This search looks for the thickness of a film with (001) faces that gives Na3SbS4 (I-43m) a minimum direct gap of 2.00 eV, to within 0.01 eV. Each run is a PBEsol calculation in VASP. Runs can be made at 7.1, 10.7, 14.2 and 17.8 Å only.

At 10.7 Å, the first result is 2.02 eV. The result is too high. A second run at 7.1 Å shows the direction. It gives 2.19 eV. The step went the wrong way. At 14.2 Å, on the other side, the value is 2.00 eV. The value is within the tolerance of the target, so the search stopped.